### Finding the strain along [11-20] under uniaxial stress that gives Ti4In2CN (P-3m1) the wanted uniaxial stress

I need the strain along [11-20] under uniaxial stress at which Ti4In2CN (P-3m1) has a uniaxial stress of -3.392 GPa, with a tolerance of 0.700 GPa. To find it I ran MACE-MPA-0 calculations in MACE 0.3.16 at several settings. Only the following settings can be run: -3, -1.5, +1.5 and +3 %.

At -3 % the result is -7.040 GPa.
Status: the value is too low. From physics, more stretching needs more tensile stress. I therefore ran -1.5 % next, which returned -3.383 GPa.
The result is within tolerance of the target, so no further runs are needed. Total: two runs.